# Volume per atom of Zn2SiGeSe6 (R3) tuned by strain along [0001] under uniaxial stress

Task: find the strain along [0001] under uniaxial stress at which the volume per atom of Zn2SiGeSe6 (R3) reached 22.975 Å³, within 0.030 Å³. Calculations were run with rVV10 in the unnamed code. The runs were limited to -1.5, -0.75, 0, +0.75 and +1.5 %. No other settings were possible.

The first run, at 0 %, gave 23.090 Å³. The value so far was too high. Since stretching a crystal usually gives it more volume, the next run used -1.5 %, on the side this pointed to, and gave 22.820 Å³. The last two results, joined by a straight line, put the target near -0.64 %. The next run was at -0.75 %, the closest available, and gave 22.955 Å³. That met the target within the tolerance. The search was closed after three runs.